**Selecting one of the crystals of two elements by its elastic constant C33**

The search looks among 10 crystals of two elements for one with an elastic constant C33 of 20.17 GPa, within 1.00 GPa. Each candidate is calculated in turn with rVV10 in the unnamed code. For each candidate, the volume per atom was calculated earlier. These values appear below.

| candidate | volume per atom (Å³) |
|---|---|
| ZnCl2 (R-3m) | 21.62 |
| NiO2 (CdI2 type) | 9.99 |
| PbI2 (P3m1) | 42.77 |
| VCl2 (CdI2 type) | 21.66 |
| WSe2 (R3m) | 21.38 |
| HgI2 (P4_2/nmc) | 41.01 |
| NiO2 (P6_3mc) | 10.04 |
| PbBr2 (P3m1) | 35.47 |
| TaSe2 (CdI2 type) | 22.78 |
| BN (R3m) | 9.08 |

For crystals of two elements, earlier results link a larger volume per atom with a lower elastic constant C33 in most cases. The choice of the next candidate followed this rule.

VCl2 is calculated first. Its elastic constant C33 comes out as 30.91 GPa.

This lies above the target. A larger volume per atom is needed. PbBr2 has 35.47 Å³ and gives 21.33 GPa.

By a linear estimate, the target lies at a volume per atom of about 37.14 Å³. The nearest candidate left is HgI2 (41.01 Å³). It gives 20.00 GPa.

The crystal meets the condition. The search took three runs.